Setting the density of ZrNbN2 (P-6m2) through control of biaxial strain in the (0001) plane

This section determines the biaxial strain in the (0001) plane at which the density of ZrNbN2 (P-6m2) reaches 7.49 g/cm³, within 0.04 g/cm³. The answer is obtained from r2SCAN calculations in the unnamed plane-wave code. The available runs are restricted to the settings -3, -1.5, 0, +1.5 and +3 %.

A first calculation at +1.5 % gives 7.63 g/cm³. The last value was too high. Because stretching a crystal usually lowers its density, the search continued at +3 %, where the value is 7.47 g/cm³.

With this result the target of 7.49 g/cm³ is met within the tolerance, and the search ends. From interpolation between the runs, exactly 7.49 g/cm³ corresponds to a setting of about +2.81 %.